What share of S replaced by Se gives Cd4TeS3 (Pmm2) a mean nearest-neighbour distance of 2.5976 Å, within 0.0050 Å? r2SCAN calculations in VASP provide the answer. The choice is limited to 0, 33.3, 66.7 and 100 %, since runs are possible only there.

The first result, at 66.7 %, is 2.6285 Å. A second run is needed to find the direction, as the value is too high. At 0 % it gives 2.5869 Å. Between 0 % and 66.7 % the target must be crossed, so 33.3 % comes next. It gives 2.5994 Å. The result is within the tolerance, and no further run is needed.

The table below lists all runs in the order in which they were made.

```
share replaced (%)	mean nearest-neighbour distance (Å)
66.7	2.6285
0	2.5869
33.3	2.5994
```